A target longitudinal speed of sound among crystals that contain gallium

The target is a longitudinal speed of sound of 3.899 km/s, within 0.100 km/s. The candidates are 14 crystals that contain gallium. Each is calculated in turn with PET-OMat-S+D3(BJ) in UPET 0.3.1. The table below lists the known mean atomic mass of each candidate.

```
candidate   structure  mean atomic mass (u)
Y2GaN3             R3                 48.26
Ga2AsP         Pmn2_1                 61.34
SrGaGeH          P3m1                 57.75
AlGaRu           Fdd2                 65.92
AlGaInAs3          P1                 72.72
AlGaIn2As4      P-4m2                 78.25
Ga4InAs5          I-4                 76.83
Na2GaCoO4        C2/m                 29.83
AlGaIn2P4       P-4m2                 56.28
Ga3InSb4        P-4m2                101.38
GaInCu2O4        R-3m                 46.95
Al2GaSbAs2       P3m1                 65.88
AlGaIn2Sb4      P-4m2                101.67
Sr2VGaO6        Fm-3m                 39.19
```

We limit the rule to crystals that contain gallium. For these, earlier results show that a higher mean atomic mass mostly means a lower longitudinal speed of sound. The next candidate is chosen accordingly.

First candidate: Y2GaN3, with a longitudinal speed of sound of 5.824 km/s.

The result lies above the target. So we move to a higher mean atomic mass. AlGaIn2As4, with 78.25 u, gives 4.463 km/s.

The value is too high. We choose Ga3InSb4, whose mean atomic mass is higher, at 101.38 u. It returns 3.831 km/s.

This matches the target of 3.899 km/s. The crystal sought is found after three runs.